To find the biaxial strain in the (110) plane at which SrTiO3 (cubic perovskite) has a volume per atom of 11.45 Å³ within 0.03 Å³, runs at several settings are calculated with MACE-MPA-0+D3(BJ) in MACE. Calculations are available only at -3.6, -2.4, -1.2 and 0 %.

The calculation at 0 %, the first in the series, gives 12.02 Å³. The value found up to this point is too high. Stretching a crystal usually gives it more volume, so the search moves to −2.4 %, where the result is 11.63 Å³. The last two runs, joined by a straight line, point to about −3.5 %. The nearest setting on offer is −3.6 %. It gives 11.44 Å³. The target is reached within the tolerance, and the search finishes here.